The thickness of a film with (001) faces at which AlAu2 (I4/mmm) reaches a given work function

To find the thickness of a film with (001) faces at which AlAu2 (I4/mmm) has a work function of 4.768 eV (within 0.009 eV), calculations were run with PBEsol using VASP. The settings covered by the runs are 4.4, 8.8, 13.1 and 17.5 Å. No other settings can be checked with this data.

At 17.5 Å, the first calculation gives 4.955 eV. The first run used a setting at one end of the available range, and its value came out too high. Only settings on one side of it remain, so the next run uses 8.8 Å. It gives 4.825 eV. Moving further in the same direction, the run at 4.4 Å gives 4.771 eV. That lies close enough to the target of 4.768 eV, so no further runs are needed.

The table below lists all of the runs described above, in the order in which they were made.

\begin{tabular}{lr}
\hline
thickness (Å) & work function (eV) \\
\hline
17.5 & 4.955 \\
8.8 & 4.825 \\
4.4 & 4.771 \\
\hline
\end{tabular}